Which of 12 crystals that contain sulfur had a band gap of 1.6 eV, within 0.1 eV? We calculated one candidate after another with rev-vdW-DF2 in VASP 6.6.1. The structures had been relaxed beforehand with PBEsol. Each candidate's mean atomic mass, known beforehand, is listed here.

| candidate | structure | mean atomic mass (u) |
|---|---|---|
| Al2S3 | Cc | 30 |
| CeCrAsS | P4/nmm | 75 |
| LiNbS3 | Amm2 | 39 |
| Na2H6SeSO10 | P1 | 16 |
| Ba2CaReS6 | I4/m | 69 |
| Al2Ga2Se3S3 | Cm | 53 |
| Nb2S5 | Pmmn | 49 |
| ZrHfS4 | P-4m2 | 66 |
| Ag2HgSnSe3S | Cm | 101 |
| LiAlS2 | P3m1 | 25 |
| TiNbS4 | Cmmm | 45 |
| Pb6Te3Se2S | P3m1 | 151 |

Earlier results for crystals that contain sulfur showed that those with a higher mean atomic mass mostly had a smaller band gap, and this guided the choice. The search began with Nb2S5, at 0.5 eV. To bring the value up, we picked LiAlS2, with a lower mean atomic mass of 25 u, and obtained 1.5 eV. It met the target of 1.6 eV, so no further crystals were examined.